## Finding the strain along [001] under uniaxial stress that gives NiPtIr2Si4 (Pm) a chosen mean nearest-neighbour distance

The question is at which strain along [001] under uniaxial stress the mean nearest-neighbour distance of NiPtIr2Si4 (Pm) reaches 2.4094 Å, within 0.0004 Å. Calculations with SevenNet-0 in SevenNet are used to answer it. No settings other than 0, +1.5, +3 and +4.5 % can be run.

The first setting tried is 0 %. It gives 2.4041 Å. Because stretching a crystal usually moves its atoms apart, the search can respond to a value that is too low in a definite way. It continues with +1.5 %. That run gives 2.4068 Å.

A linear estimate based on the two most recent runs gives about +2.9 %. The nearest setting available is +3 %, and the result there is 2.4094 Å. The target of 2.4094 Å is thus met within the tolerance. The search ends after three runs.